The question addressed here is at which strain along [001] under uniaxial stress the uniaxial stress of MgSiP2 (I-42d) equals 0.34 GPa to within 0.06 GPa. Calculations with PBE in GPAW are used to answer it. The available runs are restricted to the settings -1.6, -0.8, +0.8 and +1.6 %.

The search starts at -1.6 %, where the result is -0.57 GPa. It is known that more stretching needs more tensile stress. With the present value too low, the appropriate next setting is +0.8 %, and it gives 0.31 GPa. The value is within the tolerance of the target, so the search stops here, after two runs in total.